**Ionisation energy of GeBi2Te4 (single layer) as a function of biaxial strain in its plane**

The search determines the biaxial strain in its plane at which the ionisation energy of GeBi2Te4 (single layer) reaches 5.489 eV to within 0.010 eV, using HSE06@PBE calculations in GPAW 26.7.0. The calculations use structures relaxed earlier with PBEsol. The runs are restricted to 0, +1, +2 and +3 %.

At 0 % the result is 5.338 eV. The next run uses +1 % and gives 5.417 eV. It lies on the only remaining side, because the first run, at an extreme setting, was too low.

A linear estimate places the target at about +1.9 %. The run at the nearest setting, +2 %, yields 5.484 eV. This is within the tolerance of the target, and the search ends.

The runs are tabulated below in order of execution.

| strain (%) | ionisation energy (eV) |
|---|---|
| 0 | 5.338 |
| 1 | 5.417 |
| 2 | 5.484 |